Calculations with PBE in VASP serve to determine the strain along [001] under uniaxial stress at which BaCrSb2 (I4/mmm) reaches a volume per atom of 30.35 Å³, within 0.01 Å³. The accessible settings are limited to -1.5, -0.75, 0, +0.75 and +1.5 %, and no intermediate values can be run.

The search starts at 0 %, which gives 30.44 Å³.

At this stage the value is too high. Given that stretching a crystal usually gives it more volume, -0.75 % is the setting to try next, and it gives 30.39 Å³.

Next, a linear estimate through the last two runs gives about -1.35 %, so the run is made at -1.5 %, the nearest available. It gives 30.35 Å³.

This meets the target of 30.35 Å³ within the tolerance, and no further runs are needed after three runs.

All runs described above are listed below in the order in which they were made.

| strain (%) | volume per atom (Å³) |
|---|---|
| 0 | 30.44 |
| -0.75 | 30.39 |
| -1.5 | 30.35 |